The aim is to find the share of Na replaced by K at which the lattice parameter a of NaF (rock salt) reaches 5.0575 Å, within 0.0300 Å. This is determined from PBEsol calculations in VASP. Only the following settings can be computed: 0, 25, 50, 75 and 100 %.

The search begins at 0 %, which gives 4.6282 Å.

Starting from an extreme setting gave a value that is too low. That leaves settings on one side only, and the next run, with 25 %, gives 4.8734 Å.

From a straight line through the two latest points, the target lies at about 44 %. At 50 %, the nearest setting, the result is 5.0516 Å.

This run is within the tolerance. No further settings are tried.